A crystal of specified mean nearest-neighbour distance from crystals that contain cadmium

Which of 8 crystals that contain cadmium has a mean nearest-neighbour distance of 1.81 Å, within 0.03 Å? The mean nearest-neighbour distance is calculated with PBE in SIESTA, one candidate at a time. The table gives the mean atomic mass, already known, for every candidate.

| candidate | structure | mean atomic mass (u) |
|---|---|---|
| MgCdHg2Te4 | Pc | 131 |
| Cd4Te3Se | Pm | 114 |
| La2CdS4 | I-42d | 74 |
| K3Cd2Cl7 | I4/mmm | 49 |
| Mg2Cd2Te3Se | Fmm2 | 92 |
| V2Cd2O7 | C2/m | 40 |
| MgZnCd2O4 | Pm | 47 |
| LaCdCuPt | F-43m | 127 |

In earlier results for crystals that contain cadmium, the mean nearest-neighbour distance is mostly larger where the mean atomic mass is higher. Candidates are chosen accordingly.

The search starts with MgCdHg2Te4, whose mean nearest-neighbour distance comes out as 2.86 Å.

Too high, hence a lower mean atomic mass. V2Cd2O7, at 40 u, gives 1.82 Å.

With the result inside the tolerance of the target, this crystal is the one sought. The search took two runs.